The target is an in-plane stress of 1.315 GPa ± 0.100 GPa for LiCdPO4 (I-4). The required biaxial strain in the (110) plane is found from PBE runs in Quantum ESPRESSO. Calculations are available only at -1.6, -0.8, +0.8 and +1.6 %.

Starting at +0.8 % gives 0.661 GPa. The current value is too low, and more stretching needs more tensile stress. The search therefore moves to +1.6 %, with 1.313 GPa. This is within tolerance of the target, and no further runs are needed.